We seek the strain along [001] under uniaxial stress at which the mean nearest-neighbour distance of Co2Ni3Cu2 (Cm) equals 2.4636 Å to within 0.0003 Å. The calculations use PET-OMat-S as implemented in UPET. Runs are limited to -1.6, -0.8, 0, +0.8 and +1.6 %, and no intermediate settings are available.

The first run, at 0 %, gives 2.4595 Å. Physically, stretching a crystal usually moves its atoms apart. As the value so far is too low, the next run was made with +1.6 %, which yields 2.4642 Å. The runs at 0 % and +1.6 % fall on either side of the target, so we continue at +0.8 %, between them, and find 2.4625 Å. None of the available settings gives a result within the tolerance of the target value. The target, 2.4636 Å, lies between the results for +0.8 % and +1.6 %, which are adjacent settings. The closest result is 2.4642 Å, for +1.6 %, and a straight line between the two results meets the target at about +1.32 %.